For Si5Ge2C3 (I-4m2), the pressure is sought at which the density comes to 3.88 g/cm³, with a tolerance of 0.01 g/cm³. Each run uses PBE as implemented in CP2K 2026.2. The available runs are restricted to the settings 0, 1.5, 3, 4.5 and 6 GPa.

Starting at 3 GPa, the calculation returns 3.85 g/cm³. It is known that pressure raises the density. With the present value too low, the appropriate next setting is 6 GPa, and it gives 3.93 g/cm³. Drawing a straight line through the two most recent results gives about 4.1 GPa for the target. The run at 4.5 GPa, the nearest available setting, gives 3.89 g/cm³. The result agrees with the target of 3.88 g/cm³ within the tolerance, so no further run is needed.